The aim is a density of 9.6 g/cm³ for CoAuAs2 (P-3m1), within 0.1 g/cm³, by changing the biaxial strain in the (10-10) plane. Each setting was calculated with PBE, using VASP 6.6.1. One thing to be aware of is that the setting cannot be varied freely. Runs are possible at -1.5, 0, +1.5 and +3 % and at no other values.

The first run, at 0 %, gives 9.9 g/cm³. The current result is too high, and stretching a crystal usually lowers its density. Putting those two together, the next setting to try was +3 %. It gave 9.6 g/cm³. This result is within the tolerance, which ends the search.